### Matching a prescribed effective electron mass within a set of crystals that contain bismuth

One at a time, 13 crystals that contain bismuth are calculated with PBEsol in Quantum ESPRESSO until one gives an effective electron mass of 0.534 mₑ within 0.030 mₑ. The table below lists the band gap of each candidate, known from earlier calculations.

| candidate | structure | band gap (eV) |
|---|---|---|
| B6Bi | R-3m | 0.76 |
| Al2Ga3Bi3O12 | R3 | 1.95 |
| BaCa2PbBiSbS | I4mm | 0.32 |
| Ba2Ca2BiSbS | I4mm | 0.42 |
| In3BiO6 | R3 | 1.75 |
| Li7BiO6 | R3 | 2.12 |
| GaIn2BiO6 | R3 | 1.66 |
| BiF3 | Fm-3m | 4.10 |
| Na3CaBiSe4 | P-43m | 1.92 |
| Rb2TlBiCl6 | Fm-3m | 1.73 |
| CaMg2Bi2 | P-3m1 | 0.49 |
| Sr2ScBiO6 | R-3 | 2.09 |
| InBiO3 | C2/m | 1.59 |

Within crystals that contain bismuth, previous results link a larger band gap mostly to a larger effective electron mass. The next candidate is chosen with this in mind.

Starting with CaMg2Bi2 yields 0.039 mₑ. Since the value is too low, InBiO3 is tried next, having a larger band gap of 1.59 eV. It yields 0.291 mₑ. Next is Li7BiO6, whose band gap of 2.12 eV is larger. Its result is 0.735 mₑ. Following a straight line through the last two results points to a band gap of roughly 1.88 eV. The nearest candidate, Na3CaBiSe4 with 1.92 eV, gives 0.583 mₑ. A smaller band gap is needed, and In3BiO6 (1.75 eV) is calculated next, returning 0.799 mₑ. This departure for In3BiO6 shows that band gap does not fully determine the outcome. We continue with the remaining candidates. Next is GaIn2BiO6, whose band gap of 1.66 eV is smaller. Its result is 0.530 mₑ. The result matches the target of 0.534 mₑ, so this crystal is the one sought.